Which of 12 crystals that contain germanium has a density of 5.3 g/cm³, within 0.2 g/cm³? The density is calculated for one candidate at a time with vdW-DF-cx in SIESTA 5.4.2. Each candidate's mean atomic mass, known in advance, is given below.

```json
[
  {"candidate": "Ni4SiGe3", "structure": "Pm", "mean atomic mass (u)": 60.1},
  {"candidate": "TiTaSi2Ge2", "structure": "C2", "mean atomic mass (u)": 71.7},
  {"candidate": "ScGe2SbTe5", "structure": "P3m1", "mean atomic mass (u)": 105.6},
  {"candidate": "SiGeO4", "structure": "Cmmm", "mean atomic mass (u)": 27.5},
  {"candidate": "GeSn4C", "structure": "P3m1", "mean atomic mass (u)": 93.2},
  {"candidate": "Cu4SiGeO8", "structure": "I-4m2", "mean atomic mass (u)": 34.5},
  {"candidate": "Si3Ge2C", "structure": "Cm", "mean atomic mass (u)": 40.3},
  {"candidate": "ZrTiGe2", "structure": "P4/mmm", "mean atomic mass (u)": 71.1},
  {"candidate": "Ge2TeSe", "structure": "R-3m", "mean atomic mass (u)": 88.0},
  {"candidate": "SiGe", "structure": "P3m1", "mean atomic mass (u)": 50.4},
  {"candidate": "CuGeAsTe", "structure": "R3m", "mean atomic mass (u)": 84.7},
  {"candidate": "Hf3TaSi3Ge", "structure": "Pm", "mean atomic mass (u)": 109.2}
]
```

Among crystals that contain germanium, a higher mean atomic mass has mostly gone with a higher density in earlier results. The choice of candidates follows this rule.

The first candidate, Hf3TaSi3Ge, gives a density of 10.8 g/cm³. To lower the result, SiGeO4, with a lower mean atomic mass of 27.5 u, is calculated next: 5.2 g/cm³. This crystal is therefore the one sought, and the search ends.